Which of 9 films with (001) faces that contain aluminium has a surface energy of 1.440 J/m², within 0.040 J/m²? To find out, the surface energy is calculated with SevenNet-0 in SevenNet 0.13.0 for one candidate at a time.

The table that follows lists the mean nearest-neighbour distance of each candidate, taken from earlier calculations.

```
candidate	crystal structure	film	mean nearest-neighbour distance (Å)
Al2O3(001)	C2/m	16.4 Å	1.7847
Zn2Al3(001)	C2/m	11.9 Å	2.7590
LiAlO2(001)	P4_12_12	7.8 Å	1.7698
AlGaO3(001)	C2/m	5.6 Å	1.7896
TaAlO4(001)	C2/m	6.2 Å	1.8754
Al2GaAs3(001)	Immm	16.8 Å	2.5770
Ti2AlO5(001)	Cmcm	14.5 Å	1.8686
AlGaCu2O4(001)	Pnnm	7.3 Å	1.8602
Mn2AlSb(001)	P2_1	4.9 Å	2.5170
```

In the search that follows, one guide is the trend seen earlier for films with (001) faces that contain aluminium: where the mean nearest-neighbour distance is larger, the surface energy is mostly lower.

The first candidate is Zn2Al3(001), whose surface energy comes out at 0.513 J/m². Being too low, the value points to a smaller mean nearest-neighbour distance. Accordingly, LiAlO2(001) (1.7698 Å) is calculated next, giving 1.560 J/m². A linear estimate from the two latest results places the target near a mean nearest-neighbour distance of 1.8832 Å. Among the remaining candidates, TaAlO4(001) (1.8754 Å) is closest, and its result is 0.658 J/m². Drawing a straight line through the last two points, one expects the target at a mean nearest-neighbour distance of roughly 1.7838 Å. The nearest remaining crystal is Al2O3(001), with 1.7847 Å, which yields 1.322 J/m². In this case the search yields no crystal that meets the requirement. According to the calculations and the rule that directed the choice of candidates, the mean nearest-neighbour distance sought lies between 1.7698 Å and 1.7847 Å. None of the untried crystals has a value there. The closest of the results, 1.322 J/m², was obtained for Al2O3(001) in the course of four runs.